This section seeks the biaxial strain in the (11-20) plane that brings the maximum zone-centre phonon frequency without LO shift of K2PtC2 (P-3m1) to 1676.5 cm⁻¹, within 6.0 cm⁻¹. The calculations are done with PBEsol in VASP 6.6.1. Within this work, runs are possible at 0, +1.5, +3 and +4.5 % and at no other settings.

With 0 % as the first setting, the result is 1794.7 cm⁻¹. A value that is too high at an end of the range leaves just one direction to go. So the search moves to +3 %. This run gives 1711.2 cm⁻¹. A straight line through the last two runs reaches the target at about +4.2 %. The nearest available setting is +4.5 %, and it gives 1679.8 cm⁻¹. Here the tolerance is met, and the search stops after three runs in total.